## The thickness of a film with (10-10) faces required for a target density of states near the Fermi level in ZnAl2 (CdI2 type)

The aim was to find the thickness of a film with (10-10) faces for which the density of states near the Fermi level of ZnAl2 (CdI2 type) equals 0.37 states/eV per atom within 0.01 states/eV per atom. All runs used PBEsol in GPAW. Calculations are available only at the following settings: 7.3, 9.7, 12.1 and 14.5 Å.

The first run, at 14.5 Å, gives 0.33 states/eV per atom. The first run used the extreme setting and returned a value that was too low. This left settings on a single side of it, of which 12.1 Å was tried next. The result was 0.35 states/eV per atom. Since the last step was in the correct direction but insufficient, we continued to 9.7 Å, which gives 0.37 states/eV per atom. With the target of 0.37 states/eV per atom reproduced within the tolerance, the search is complete.